For Cs2Se (P6_3/mmc), the pressure giving a volume per atom of 42.1 Å³ within 0.2 Å³ is located with PBE calculations in GPAW. Runs are restricted to 0, 0.5, 1 and 2 GPa, and no other settings can be used.

The first run, at 0 GPa, gives 43.6 Å³. It is known that pressure lowers the volume per atom. With the current value too high, 1 GPa was therefore chosen next, and 40.7 Å³ was obtained.

A straight line through the last two runs reaches the target at about 0.52 GPa. The nearest available setting is 0.5 GPa, which gives 42.0 Å³. This result lies within the tolerance of the target value, so no further runs were made.